### Picking from crystals that contain indium the crystal closest to a target formation energy

Target: a formation energy of -2.047 eV/atom, give or take 0.080 eV/atom. Candidates: 10 crystals that contain indium. Method: SevenNet-l3i5 in SevenNet, one crystal per run. The table lists the volume per atom of every candidate, taken from earlier calculations.

```
candidate           volume per atom (Å³)
AlGaIn2N4 (R3m)                   13.586
InNi2 (P6_3/mmc)                  14.027
In4As3P (Amm2)                    28.866
Al5InN6 (R3)                      11.381
AlGaIn2As4 (P-4m2)                26.614
AlInAs2 (P-3m1)                   21.719
Al3GaIn4O12 (R3)                  10.797
YSc2In2N5 (P-1)                   12.857
Sc2AlInO6 (P-6m2)                 12.025
In4P3N (P-43m)                    23.051
```

In earlier results for crystals that contain indium, volume per atom and formation energy mostly rise together: a larger volume per atom, a higher formation energy. That tells us where to look. We start with Al5InN6, which gives -1.163 eV/atom. Since that is too high, we pick a crystal with a smaller volume per atom, namely Al3GaIn4O12 at 10.797 Å³. It gives -2.088 eV/atom. That matches the target of -2.047 eV/atom, so this crystal is the one, found after two runs.